At which biaxial strain in the (001) plane does the mean nearest-neighbour distance of BaCaNb2O6 (P4/mmm) reach 2.196 Å, within 0.001 Å? Calculations with PET-OMat-S in UPET answer this. Calculations can be done at -3, -2, -1 and 0 % and at no other setting.

The first value, obtained at -2 %, is 2.188 Å. It is known that stretching a crystal usually moves its atoms apart. With the current value too low, the search continues at -1 %, which yields 2.196 Å. This is within the tolerance, and the search ends.